The task is to find the strain along [100] under uniaxial stress that gives AlClO (Pmmn) a uniaxial stress of −2.080 GPa within 0.400 GPa. Each run is a PBE+D3 calculation in CP2K. Runs are restricted to the following settings: -2, -1, +1 and +2 %.

I started at +1 %, which gives 1.686 GPa. So far the value is too high. The next setting follows from the fact that more stretching needs more tensile stress, which points to −2 %. Its result is −3.785 GPa. Drawing a straight line through the last two results gives roughly −1.1 %. The next run is at −1 %, the nearest available setting, and gives −1.823 GPa. With this result inside the tolerance, the search is complete after three runs.